Al2Ga2Sb3As (R3m): setting the volume per atom by way of the biaxial strain in the (11-20) plane

Using PBE in VASP 6.6.1, we look for the biaxial strain in the (11-20) plane that brings the volume per atom of Al2Ga2Sb3As (R3m) to 28.49 Å³, within 0.03 Å³. Now, runs can be done at -0.5, 0, +0.5 and +1 %, but not at any other setting.

Our opening run at +1 % yields 28.90 Å³. What we have so far is too high. Physics helps here: stretching a crystal usually gives it more volume. Following that, the next setting is 0 %, and it gives 28.49 Å³. This lands close enough to 28.49 Å³, so we are done after two runs.